Among 10 crystals of space group C2/c, the aim was to find one whose minimum direct gap is 1.46 eV, give or take 0.08 eV. Each candidate was calculated in turn with r2SCAN, using VASP 6.6.1. The table below gives the volume per atom for each candidate, taken from earlier calculations.

| candidate | volume per atom (Å³) |
|---|---|
| SrC2S2N2 | 19.19 |
| Pb3TeSe2 | 31.27 |
| Cd2As3I | 27.22 |
| SbO2 | 12.82 |
| Li2PbO2 | 14.28 |
| K2As4S7 | 25.83 |
| NaSbS2 | 24.11 |
| Ag2PbO2 | 17.68 |
| Li7NbAs4 | 18.58 |
| MgZnGe2O6 | 11.03 |

Among crystals of space group C2/c, a larger volume per atom usually goes with a smaller minimum direct gap, at least in earlier results. That steered which candidates I picked.

The search began with K2As4S7, giving 2.16 eV.

Being above the target, this pointed towards a larger volume per atom, so I took Pb3TeSe2 next, with a volume per atom of 31.27 Å³, and got 0.80 eV.

Drawing a straight line through the two latest results gives about 28.63 Å³ for the volume per atom. Cd2As3I, at 27.22 Å³, is the nearest of the remaining crystals, and its result was 1.49 eV.

So this is the crystal in question, and the search ended after three runs.